We calculate the refractive index of BaTiO3 (Amm2) with PBE in VASP 6.6.1 at several values of the pressure until it equals 2.49 within 0.01. The available settings are 0, 3, 6 and 9 GPa, and no others.

The first run, at 0 GPa, gives 2.36.

With the extreme setting the value is too low, which leaves settings on one side only. 6 GPa comes next and gives 2.46.

A linear estimate puts the target at about 7.8 GPa, so 9 GPa is next and gives 2.50.

The result is close enough to 2.49, so the search is complete after three runs.